This section seeks the strain along [100] under uniaxial stress that brings the uniaxial stress of Na2TaBiO6 (P4/mmm) to -3.6 GPa within 0.7 GPa, using a series of PBEsol calculations in SIESTA. The set of settings at which calculations were possible is limited to -2, -1, +1 and +2 %.

A first run is made at +1 %, giving 3.1 GPa. At this stage the result is too high. It is known that more stretching needs more tensile stress, and the search therefore moves to -1 %. This setting gives -3.5 GPa. The result is therefore within the tolerance, and the search concludes.